The aim was to identify, among 14 crystals that contain sulfur, a crystal whose volume per atom is 19.46 Å³ to within 0.20 Å³, with each candidate calculated in turn by HSE06 in the unnamed code.

Each candidate's mean atomic mass, known in advance, is listed below.

```
candidate,structure,mean atomic mass (u)
Ca5SeS4,C2/m,40.8
Al2Cu2Te3S,C2,74.5
TiS2,P4_2/mnm,37.3
AlCdAsS,R3m,61.6
In2AgAuS4,I-4,82.8
AgGaS2,I-42d,60.4
CdWS4,I4_1/a,70.7
ScAgS2,P-42_1m,54.2
SnSeS,P4/mbm,76.6
In2Cu2Se3S,C2,78.2
AlGaCd2As2S2,Pm,66.9
ZnAu2SnSe3S,Cm,105.9
SrCu2SiS4,I-42m,46.4
PbSeS,P4/mbm,106.1
```

Earlier results for crystals that contain sulfur show that those with a higher mean atomic mass mostly have a larger volume per atom. This guides the choice among the candidates. A first calculation for Ca5SeS4 gives 23.73 Å³. Being too high, this led us to a candidate with a lower mean atomic mass, namely TiS2 (37.3 u), for which the calculation gives 19.43 Å³. With this result, the search has found the crystal it was looking for, after two runs.